The question is which of 8 crystals that contain yttrium has an elastic constant C11 of 222 GPa, within 7 GPa. The elastic constant C11 is calculated with PBE in VASP, one candidate at a time. For each candidate, the mean nearest-neighbour distance is known from earlier work. The table lists them.

| candidate | structure | mean nearest-neighbour distance (Å) |
|---|---|---|
| YInN2 | I4_1/amd | 2.33 |
| KYS2 | R-3m | 2.88 |
| YAlN2 | R3m | 2.00 |
| Y4PS3 | Pm-3m | 2.78 |
| YAs | rock salt | 2.91 |
| Y2Te2Se | P-6m2 | 2.95 |
| Rb2NaYF6 | Fm-3m | 2.39 |
| YSc2N3 | I4/mmm | 2.23 |

Earlier results for crystals that contain yttrium show that those with a larger mean nearest-neighbour distance mostly have a lower elastic constant C11. That is a useful guide when choosing the next candidate.

Starting with YAs, the result is 181 GPa. To bring the value up, the next candidate needs a smaller mean nearest-neighbour distance. That is Y4PS3, with 2.78 Å, which gives 224 GPa. So this crystal is the one, found after two runs.